Which of these 10 films with (11-20) faces has an ionisation energy of 4.738 eV, within 0.060 eV? I answered this with PBEsol calculations in VASP, one candidate after another.

For reference, here is the mean nearest-neighbour distance of every candidate from earlier calculations.

```
candidate          crystal structure                    film  mean nearest-neighbour distance (Å)
Sn2SeS(11-20)                   R-3m                   8.3 Å                               2.6710
Sc2Ni2SnTe(11-20)                R3m                   8.6 Å                               2.5227
AlIn2Sb2As(11-20)               P3m1                   6.6 Å                               2.6547
Ga3Sb2P(11-20)                  P3m1                   4.2 Å                               2.4521
MgAlGaO4(11-20)                  R3m                   6.3 Å                               1.8553
Ge2TeS(11-20)                    R3m                  10.0 Å                               2.5048
MgO(11-20)                  wurtzite                   8.3 Å                               1.9344
Li2Ga2SeS3(11-20)                  –  8 Å, Se at the surface                               2.2619
Al2GaInSb4(11-20)                R3m                   8.8 Å                               2.6756
Mg3Hg2SeS4(11-20)                R3m                   4.1 Å                               2.4125
```

The choice is guided by earlier results for films with (11-20) faces, where a larger mean nearest-neighbour distance has mostly come with a lower ionisation energy.

I start with Mg3Hg2SeS4(11-20), which gives 5.823 eV.

To bring the value down I go to a larger mean nearest-neighbour distance: Al2GaInSb4(11-20) at 2.6756 Å gives 4.745 eV.

So this is the one, found after two runs.